Search over biaxial strain in the (0001) plane for a wanted density of states near the Fermi level of ReSnSe4 (P-6m2)

For ReSnSe4 (P-6m2), the biaxial strain in the (0001) plane was sought at which the density of states near the Fermi level equals 0.492 states/eV per atom, within 0.005 states/eV per atom. The answer was obtained from rev-vdW-DF2 calculations in Quantum ESPRESSO 7.5. No runs can be made at settings other than -0.8, 0, +0.8 and +1.6 %.

The first run, at 0 %, gave 0.565 states/eV per atom. Too high a value was obtained, and one run does not show which way to go. A second run at +0.8 % gave 0.528 states/eV per atom. The last two runs, joined by a straight line, reach the target at about +1.58 %. The run at +1.6 %, the nearest available setting, gave 0.495 states/eV per atom. This lies within the tolerance, and the search was stopped after three runs.